**The density as a selection criterion for crystals of two elements**

Out of 13 crystals of two elements we seek one whose density is 8.88 g/cm³ to within 0.40 g/cm³, computing the density for one candidate at a time with PBE in VASP. The mean atomic mass of each candidate is already known and is listed below.

| candidate | mean atomic mass (u) |
|---|---|
| Sr3Bi (P-6m2) | 118.0 |
| CdBr (CsCl type) | 96.2 |
| Ir2B (I4_1/amd) | 131.8 |
| Ru2S (R-3m) | 78.1 |
| Ta4O (P-43m) | 148.0 |
| Rb2H (P4/nmm) | 57.3 |
| Si2Sn5 (P4mm) | 92.8 |
| InP (P4/mmm) | 72.9 |
| MoN2 (CdI2 type) | 41.3 |
| Pb2As (antifluorite) | 163.1 |
| HfH5 (P4mm) | 30.6 |
| Ta3P2 (P-3m1) | 121.0 |
| CdH6 (F-43m) | 16.9 |

Earlier results for crystals of two elements show that those with a higher mean atomic mass mostly have a higher density. This guides the choice of the next candidate. Candidate 1 is MoN2, giving 5.04 g/cm³. Because the last result falls short of the target, Ru2S is taken next for its higher mean atomic mass of 78.1 u. Its result is 9.01 g/cm³. That is within the tolerance, so this is the crystal the search was meant to find.